### Fe4Co2SiGe (P-4m2): shear strain between [001] and [100] required for a target mean nearest-neighbour distance

At what shear strain between [001] and [100] does the mean nearest-neighbour distance of Fe4Co2SiGe (P-4m2) come to 2.3806 Å, within 0.0040 Å? This is settled by calculations with PBEsol in VASP 6.6.1. Runs could be performed at 0, +2.25, +4.5 and +6.75 % and at no other settings.

Starting at 0 %, the result is 2.4090 Å.
The value from the first run, made at an extreme setting, exceeds the target. With the search thus confined to one side, +4.5 % follows and gives 2.3572 Å.
A straight line through the last two runs reaches the target at about +2.5 %. The nearest available setting, +2.25 %, gives 2.3832 Å.
The search thus ends after three runs, the target of 2.3806 Å being met within the tolerance.